**Matching a set band gap within a group of crystals of space group Imm2**

Among 11 crystals of space group Imm2, one with a band gap of 1.9 eV (tolerance 0.1 eV) is sought. Each candidate is calculated in turn with MS2 in GPAW. Each structure was first relaxed with r2SCAN. Each candidate's mean atomic mass is known beforehand and given below.

```
candidate   mean atomic mass (u)
AlGaInP3                      51
Al2GaAs3                      58
Ga5As4P                       68
Ta2W2Si7Ge                    83
Si2GeSnO8                     31
TiSi2GeO8                     25
Ta4Si7Ge                      83
Ge9Pb                         86
HfTiPb2O6                     74
Ta2AsP                       117
AlGa2As3                      65
```

In earlier results for crystals of space group Imm2, mean atomic masses and band gaps mostly move in opposite directions, a higher mean atomic mass going with a smaller band gap. This guides the choice. First: AlGa2As3, giving 1.5 eV. The result is too low. Al2GaAs3, with the lower mean atomic mass of 58 u, follows and gives 1.7 eV. A straight line through the last two results puts the target at a mean atomic mass of about 51 u. Nearest among those left is AlGaInP3 (51 u), which gives 1.9 eV. So this crystal is the one sought.